# Search among crystals that contain gallium for a set minimum optical phonon frequency

Task: find which of 11 crystals that contain gallium has a minimum optical phonon frequency of 53 cm⁻¹, within 3 cm⁻¹. The minimum optical phonon frequency is calculated for one candidate at a time, with HSE06 in the unnamed code.

Earlier runs already give the bulk modulus for all candidates. See the table.

\begin{tabular}{lrr}
\hline
candidate & structure & bulk modulus (GPa) \\
\hline
Sc4GaN5 & R-3m & 221.26 \\
GaIrO4 & I4\_1md & 255.55 \\
GaIn3Sb2P2 & R3m & 56.89 \\
Al2GaSbAs2 & P3m1 & 65.67 \\
Ba3GaO & Pm-3m & 34.08 \\
YGaCO & P6\_3mc & 159.59 \\
GaIn4N5 & R-3m & 199.89 \\
LaAlGa & P-6m2 & 68.25 \\
GaCu7 & Fm-3m & 127.65 \\
GaB2SbAs2 & P3m1 & 99.09 \\
Al4GaIr5 & P4/mmm & 256.05 \\
\hline
\end{tabular}

The choice follows a trend seen in earlier results. For crystals that contain gallium, those with a higher bulk modulus mostly have a higher minimum optical phonon frequency. Run 1 is YGaCO. The minimum optical phonon frequency comes out at 89 cm⁻¹. Too high, so we look for a lower bulk modulus. Al2GaSbAs2 has 65.67 GPa. It gives 53 cm⁻¹. This crystal fits the target 53 cm⁻¹. The search ends here, after two runs.